Locating a wanted density among crystals of space group R-3

To find a density of 9.4 g/cm³, within 0.2 g/cm³, among 13 crystals of space group R-3, we evaluate the candidates one at a time with MACE-MPA-0 in MACE. The following table gives the known mean atomic mass of all candidates.

```
candidate	mean atomic mass (u)
HfSn3O8	55.22
ZrCdB2O6	32.12
ScIn3O6	48.54
La4ZrSi2O12	47.11
KAuC2N2	48.02
Hf2ZnHgO6	71.89
PdPt3Sb8	138.81
FeNiSi2O6	26.67
CsAuC2N2	63.65
Mg3SeO6	24.79
GaIn3O6	51.02
SrSnO3	50.87
CdTiO3	41.65
```

Earlier results for crystals of space group R-3 show that those with a higher mean atomic mass mostly have a higher density, and this guides the choice of the next candidate.

The first candidate is ScIn3O6, and its density is 6.2 g/cm³. The result falls short of the target. We turn to a crystal with a higher mean atomic mass, Hf2ZnHgO6 with 71.89 u, and obtain 9.4 g/cm³. The search therefore ends with this crystal, after two runs.